This experiment determines, with r2SCAN in the unnamed plane-wave code, the share of Mn replaced by Re at which Mn2Al (I4/mmm) has a lattice parameter a within 0.0100 Å of 4.1659 Å. The protocol allows calculations at 0, 25, 50, 75 and 100 % and at no intermediate or further settings.

Starting at 100 %, the calculation yields 4.2193 Å. The first run used an end setting of the range and its result was too high, so only settings on one side remain. The next is 75 %, which gives 4.1601 Å.

The result agrees with the target of 4.1659 Å to within the tolerance, so the search is complete after two runs. Interpolated between neighbouring runs, exactly 4.1659 Å falls at about 77.4 %.